**Tuning the volume per atom of SiGe7 (Cmm2) by biaxial strain in the (001) plane**

Using UPET with PET-OMat-S, we searched for the biaxial strain in the (001) plane that brought the volume per atom of SiGe7 (Cmm2) to 23.788 Å³, within a tolerance of 0.060 Å³. Only the settings -1, 0, +1 and +2 % were available for the calculations.

The starting point was +2 %, with a result of 24.156 Å³.

The value obtained so far was too high. Since stretching a crystal usually gives it more volume, the search moved to 0 %, which gave 23.396 Å³.

A linear estimate from the last two runs placed the target near +1.0 %. The run at +1 %, the closest available setting, yielded 23.770 Å³.

With this value within the tolerance, the search ended.